At what biaxial strain in the (0001) plane does the density of ZnHgSe2 (R3m) come to 7.048 g/cm³, within a tolerance of 0.020 g/cm³? Calculations with PBEsol in VASP are used to find out. Calculations for this entry are available only at -2, -1, 0, +1 and +2 %.

The search begins at 0 %, where the result is 6.883 g/cm³.

So far the result is too low. It is known that stretching a crystal usually lowers its density, so −1 % is the natural next step, and it gives 6.967 g/cm³.

Taking a straight line through the previous two runs, the target falls at about −2.0 %, and the closest setting that can be used, −2 %, produces 7.053 g/cm³.

This result lies within the tolerance, and the search ends.